This memo records a search for the biaxial strain in the (001) plane at which MgNi3C (Pm-3m) has a density of 6.55 g/cm³, within 0.01 g/cm³, using MACE-MPA-0 in MACE 0.3.16. Only the settings -3, -2, -1 and 0 % can be run.

Run 1 at 0 %: 6.37 g/cm³.
The current value is too low. Since stretching a crystal usually lowers its density, the next run uses -1 %. It gives 6.46 g/cm³.
From a straight line through the two latest results, the target falls at roughly -2.0 %. The closest available setting is -2 %. It yields 6.55 g/cm³.
This satisfies the tolerance, so no further runs are needed. Total: three runs.